The task is to find which of 9 crystals that contain arsenic has a maximum zone-centre phonon frequency without LO shift of 318.2 cm⁻¹, to within 3.0 cm⁻¹. Calculations with PET-OMat-S+D3(BJ) in UPET 0.3.1 give the maximum zone-centre phonon frequency without LO shift of one candidate at a time.

The known mean atomic mass of the candidates is collected in the following table.

```
candidate          mean atomic mass (u)
TaAsCl8 (P2)                         54
InBAsN (Amm2)                        54
Ga4In3As7 (R3m)                      82
GaIn5As5P (P3m1)                     87
As3PSe6 (Pm)                         73
AlGa4InAs6 (R3)                      73
GaIn2As2P (I-4m2)                    80
Ga5AsP4 (I-4)                        55
Ga2AsP (P-4m2)                       61
```

The search draws on a trend among crystals that contain arsenic: in earlier results, those with a higher mean atomic mass mostly show a lower maximum zone-centre phonon frequency without LO shift. The first candidate is Ga5AsP4, and its maximum zone-centre phonon frequency without LO shift is 386.2 cm⁻¹. To bring the result down, the next candidate is Ga2AsP, whose mean atomic mass of 61 u is higher. It gives 346.5 cm⁻¹. Since the value is too high, the search moves to As3PSe6, whose mean atomic mass is higher at 73 u. Its result is 317.9 cm⁻¹. This crystal fits the target of 318.2 cm⁻¹, and the search concludes after three runs in total.